### Search over biaxial strain in the (001) plane for a specified in-plane stress of Zn4HgTeSe4 (Imm2)

The aim is to establish, by PBE calculations in VASP, the biaxial strain in the (001) plane at which the in-plane stress of Zn4HgTeSe4 (Imm2) equals 1.1 GPa to within 0.1 GPa. Runs are limited to -2.4, -1.2, +1.2 and +2.4 %, and no intermediate settings are available.

A first calculation at -2.4 % yields -1.6 GPa. With the current result too low, the search moves to -1.2 %, because more stretching needs more tensile stress. The new value is -0.8 GPa. A straight line through the last two runs reaches the target at about +1.7 %. The nearest available setting is +1.2 %, which gives 0.7 GPa. A straight line through the last two runs suggests +1.8 %. The nearest setting that can be used is +2.4 %, giving 1.4 GPa. Neither +1.2 % nor +2.4 % gives a result within tolerance, although the target of 1.1 GPa lies between them and no setting sits between the two. The closer of the pair is +2.4 %, with 1.4 GPa. Interpolating linearly gives an estimate of about +1.9 %.